# Finding the biaxial strain in the (111) plane at which InAgAuPd (F-43m) reaches a target Fermi velocity

Calculations with LDA (VWN) in FLEUR determine at which biaxial strain in the (111) plane the Fermi velocity of InAgAuPd (F-43m) reaches 11.550 ×10⁵ m/s within 0.010 ×10⁵ m/s. Structural relaxation was carried out beforehand with LDA. Calculations are available only at -1.5, -0.75, 0, +0.75 and +1.5 %.

The first run, at 0 %, gives 11.700 ×10⁵ m/s. The value is too high. Since a single run gives no direction, a second run follows at -0.75 %, giving 11.758 ×10⁵ m/s. A straight line through the last two runs reaches the target at about +1.94 %. The nearest available setting, +1.5 %, gives 11.552 ×10⁵ m/s. This is within tolerance of the target, and the search ends.